## The mean nearest-neighbour distance of crystals of space group R-3m and a search for a target value

The task: among 10 crystals of space group R-3m, find one whose mean nearest-neighbour distance is 1.85 Å, within 0.02 Å. We run PET-OMAD-S+D3(BJ) in UPET for one crystal at a time.

Here is the mean atomic mass of each candidate. These values are already known.

| candidate | mean atomic mass (u) |
|---|---|
| MgZrN2 | 35.89 |
| ZnGa2S4 | 47.58 |
| Sb2Te2Se | 115.54 |
| AlCuO2 | 30.63 |
| Sr2HgB2O6 | 44.86 |
| YScGa2N4 | 41.17 |
| MgHfN2 | 57.70 |
| AlAgO2 | 41.71 |
| ScInN2 | 46.95 |
| ZnGeN2 | 41.51 |

To choose, we use what earlier results show for crystals of space group R-3m. Those with a higher mean atomic mass mostly have a larger mean nearest-neighbour distance as well.

Our first calculation is for YScGa2N4. It gives 2.19 Å. We are above the target. So we look for a lower mean atomic mass. AlCuO2, at 30.63 u, gives 1.86 Å. This is the crystal we were looking for.